This example shows how to search 11 crystals of space group I4/mmm that contain ruthenium for a maximum zone-centre phonon frequency without LO shift of 340.5 cm⁻¹, to within 6.0 cm⁻¹, by calculating the maximum zone-centre phonon frequency without LO shift of one candidate at a time with PBEsol in the unnamed plane-wave code.

Before we begin, it helps to look at the bulk modulus of each candidate, known from earlier calculations.

```
candidate,bulk modulus (GPa)
Ru8W,339.24
ZrRu2Si2,203.32
ThRu2Sn2,140.93
Al4Co2AgRu,178.51
ThGa2Ru2,151.59
Ta2PtRu,272.24
NiAgRu2,242.93
TaAl2Ru,182.89
AgRu3,273.94
Nb2CuRu,217.91
Nb8Ru,201.06
```

We can use earlier results for crystals of space group I4/mmm that contain ruthenium here: those with a higher bulk modulus mostly have a lower maximum zone-centre phonon frequency without LO shift, so this guides the choice.

1. We begin with Ta2PtRu, which gives a maximum zone-centre phonon frequency without LO shift of 207.6 cm⁻¹.
2. That falls short of the target, so we choose a candidate with a lower bulk modulus, namely Al4Co2AgRu at 178.51 GPa. The calculation gives 377.4 cm⁻¹.
3. Using a linear estimate from the last two results, the target should lie at a bulk modulus of about 198.88 GPa. The nearest candidate left is Nb8Ru, at 201.06 GPa, which gives 227.9 cm⁻¹.
4. The last two results define a straight line that reaches the target at a bulk modulus of about 184.08 GPa. TaAl2Ru, with 182.89 GPa, is the closest of the remaining crystals, and it gives 336.6 cm⁻¹.

This is close enough, so this crystal is our answer after four runs.